Using PBE in CP2K, I searched for the pressure at which Cr3Si (Pm-3n) has a lattice parameter a of 4.4913 Å, within 0.0040 Å. The answer has to come from runs at 0, 4, 8 and 16 GPa, as I cannot run at any other setting.

The first run, at 0 GPa, gives 4.5150 Å. The current value is too high. From physics, pressure usually shortens the lattice parameters. The next setting is therefore 8 GPa, and there the value is 4.4688 Å. Drawing a straight line through the last two points puts the target at about 4.1 GPa. At 4 GPa, the closest available setting, the result is 4.4911 Å. The result meets the target of 4.4913 Å within the tolerance, so the search ends after three runs.